This section determines the biaxial strain in the (0001) plane at which AlGaAsN (P3m1) has a mean nearest-neighbour distance of 2.0537 Å, to within 0.0009 Å, using PBE+D3 calculations in VASP. I could run the calculations only at the following settings: -3, -2, -1 and 0 %.

I began at 0 %, which gave 2.0663 Å.

The last result was too high, and because stretching a crystal usually moves its atoms apart, the following run used -2 %. It returned 2.0539 Å.

The target is met at -2 %, with 2.0539 Å.